The task is to find, among 10 films with (0001) faces, a crystal with a surface energy of 0.590 J/m² within 0.100 J/m². We calculate one candidate after another with r2SCAN, using VASP.

Earlier calculations give the mean nearest-neighbour distance of each candidate, as listed below.

| candidate | crystal structure | film | mean nearest-neighbour distance (Å) |
|---|---|---|---|
| Ti3Sn(0001) | P6_3/mmc | 4.7 Å | 2.7668 |
| In3Ag2(0001) | P-3m1 | 5.8 Å | 2.8816 |
| La2O3(0001) | P-3m1 | 6.2 Å | 2.4238 |
| Si3N4(0001) | P6_3/m | 5.9 Å | 1.6548 |
| LuAl3(0001) | P6_3/mmc | 6.9 Å | 2.7939 |
| WMo2(0001) | CdI2 type | 5.4 Å | 2.5324 |
| MoSi2(0001) | P6_222 | 6.6 Å | 2.5121 |
| Ru(0001) | hcp | 12.9 Å | 2.5908 |
| ScInO3(0001) | R-3 | 4.8 Å | 2.0147 |
| NbSi2(0001) | P6_222 | 10.9 Å | 2.5756 |

The choice follows a trend from earlier results. In films with (0001) faces, the surface energy is mostly lower when the mean nearest-neighbour distance is larger.

We begin the search with NbSi2(0001). Its surface energy comes out as 2.415 J/m². Because the result is too high, we move to a larger mean nearest-neighbour distance and choose In3Ag2(0001) (2.8816 Å). Its result is 0.481 J/m². A linear estimate from the last two results points to a mean nearest-neighbour distance of about 2.8644 Å. LuAl3(0001) comes closest among those left, with 2.7939 Å, and gives 1.295 J/m². The search toward the target of 0.590 J/m² ends without a match. Based on the results and the rule I follow, the mean nearest-neighbour distance should lie between 2.7939 Å and 2.8816 Å, but none of the candidates I have not yet tried falls there. The closest value belongs to In3Ag2(0001): 0.481 J/m².